### Search over strain along [0001] under uniaxial stress for a wanted minimum direct gap of Zn2TeS (R3m)

Which strain along [0001] under uniaxial stress gives Zn2TeS (R3m) a minimum direct gap of 1.164 eV within 0.006 eV? Runs with HSE06 in VASP answer this. Geometries come from a relaxation with PBE. The available settings are limited to 0, +0.75, +1.5 and +2.25 %.

At 0 %: 1.245 eV. With the value from the extreme setting too high, the search moves inward to +0.75 %, which gives 1.206 eV. The last two runs, joined by a straight line, put the target near +1.56 %. At +1.5 %, the closest setting available: 1.164 eV. This meets the target: 1.164 eV at +1.5 %, reached in three runs.